For ZnCdSeS (P3m1), the biaxial strain in the (0001) plane is adjusted until the calculated volume per atom lies within 0.1 Å³ of 23.1 Å³. All runs use Stillinger-Weber in LAMMPS. The set of permitted settings is restricted to -3, -2, -1 and 0 %.

The first run, at 0 %, gives 23.4 Å³. It is known that stretching a crystal usually gives it more volume. With the present value too high, the next run uses -2 % and gives 22.8 Å³. Assuming a straight line through the last two results, the target lies near -1.0 %. The run is made at the closest available setting, -1 %, and gives 23.1 Å³. With this result the target of 23.1 Å³ is reached within the tolerance, and the search stops.

The runs are summarized in the following table, in chronological order.

```
strain (%),volume per atom (Å³)
0,23.4
-2,22.8
-1,23.1
```